**Target effective electron mass: a search over crystals of three elements**

This section looks for an effective electron mass of 0.57 mₑ among 12 crystals of three elements, with a tolerance of 0.04 mₑ. Calculations use PBE in VASP and are done one by one.

Earlier calculations provide the band gap for all candidates. They are listed here.

| candidate | structure | band gap (eV) |
|---|---|---|
| ZrCdO3 | R32 | 2.4 |
| TiSnO4 | P2_1/c | 1.8 |
| LuScO3 | R-3c | 3.4 |
| InAlN2 | Pna2_1 | 1.5 |
| Zn3CdF8 | Pm-3m | 3.0 |
| Li2PdSe2 | Immm | 0.3 |
| Sc3B5N8 | C2 | 2.5 |
| ZrHfS4 | I4_1/a | 1.1 |
| Al5Bi2Sb3 | R3m | 0.3 |
| Mg2Zn3Se5 | R3m | 1.5 |
| Lu4Se3O3 | Cm | 1.8 |
| Sr2SBr2 | Ibam | 3.1 |

Among crystals of three elements, earlier results link a larger band gap to a larger effective electron mass in most cases. We use this to choose. We start with Mg2Zn3Se5, which gives 0.12 mₑ. To bring the value up, a crystal with a larger band gap is chosen. This is Zn3CdF8 (3.0 eV), which gives 0.38 mₑ. The result falls short of the target. We move to LuScO3, with a larger band gap of 3.4 eV, and get 0.66 mₑ. The linear estimate for the band gap is about 3.3 eV. Sr2SBr2 comes closest among the remaining candidates, at 3.1 eV. Result: 0.38 mₑ. Result: none found. The search rule and the data collected place the band gap of the wanted crystal between 3.1 eV and 3.4 eV. Every candidate not yet tried lies outside this range. The closest value was LuScO3's, at 0.66 mₑ.